Which of 12 crystals of two elements has a minimum direct gap of 6.996 eV, within 0.300 eV? We calculate the minimum direct gap one candidate at a time with PBE in GPAW. For the structures, we relied on a prior relaxation with r2SCAN.

For every candidate, the mean atomic mass is known in advance. Here they are:

| candidate | structure | mean atomic mass (u) |
|---|---|---|
| ZnS | P6_3mc | 49 |
| FeSi | P2_13 | 42 |
| BN | zinc blende | 12 |
| KCl | CsCl type | 37 |
| MgF2 | Pa-3 | 21 |
| BeO | P4_2/mnm | 13 |
| Bi2O3 | P-42_1c | 93 |
| CdS | zinc blende | 72 |
| TlCl | CsCl type | 120 |
| HfO2 | fluorite | 70 |
| ZrO2 | I4_1/amd | 41 |
| CuI | zinc blende | 95 |

For crystals of two elements, earlier calculations suggest that the mean atomic mass and the minimum direct gap tend to move in opposite directions: a higher mean atomic mass mostly means a smaller minimum direct gap. That guides which candidate to try.

To start, we calculate HfO2 and get 3.780 eV. That is too low, so a crystal with a lower mean atomic mass is next: KCl, whose mean atomic mass is 37 u. It gives 5.111 eV. Below the target. BeO has a lower mean atomic mass, 13 u, and gives 7.292 eV. With that, the crystal we were after is found, after three runs.